We want the pressure at which BaHg (CsCl type) has a density of 7.94 g/cm³, to within 0.02 g/cm³. The runs below use r2SCAN in VASP. Keep in mind that the calculations are available at 0, 0.5, 1 and 1.5 GPa and at no other settings.

A first calculation at 0 GPa returns 7.81 g/cm³.

The current value is too low, and pressure raises the density. This points to 0.5 GPa as the next setting. The run gives 7.95 g/cm³.

This falls inside the tolerance, so no further runs are needed. In total the search took two runs.

By interpolation between the runs, the value would hit 7.94 g/cm³ exactly at roughly 0.464 GPa.